Using MACE-MPA-0 in MACE, we calculate the mean nearest-neighbour distance of 10 crystals of two elements in sequence until one reaches 2.58 Å within 0.02 Å.

For all candidates, the mean atomic mass is available beforehand:

| candidate | mean atomic mass (u) |
|---|---|
| CoSi (P6/mmm) | 43.5 |
| NiBi2 (P31m) | 158.9 |
| MnP (Pnma) | 43.0 |
| GdPt3 (Cu3Au type) | 185.6 |
| Si13Ge (Cm) | 31.3 |
| NbSi2 (P6_422) | 49.7 |
| Pt3Te4 (R-3m) | 156.5 |
| RbCl (rock salt) | 60.5 |
| Al12W (Im-3) | 39.0 |
| VGa3 (Pm-3n) | 65.0 |

Earlier results for crystals of two elements show that a higher mean atomic mass mostly goes with a larger mean nearest-neighbour distance, which guides the choice of candidates. For Si13Ge, the first candidate, the mean nearest-neighbour distance comes out as 2.37 Å. This is too low, so a crystal with a higher mean atomic mass follows: VGa3, with 65.0 u. It gives 2.57 Å. With the target of 2.58 Å met, this crystal is the one sought, found after two runs.